Goal: find the biaxial strain in the (010) plane at which the strain normal to the plane of BN (Fmm2) reaches 0.34 %, within 0.05 %. Calculated with GFN1-xTB in tblite 0.8.0. The available settings are -2.4, -1.2, +1.2 and +2.4 %. Nothing in between can be run.

First run at +1.2 %: -0.17 %. The result is too low. From physics, a crystal that is stretched in a plane usually gets thinner across it. So the search goes to -2.4 %. It gives 0.37 %. This is within the tolerance of the target. The search ends. Interpolated: 0.34 % exactly at about -2.20 %.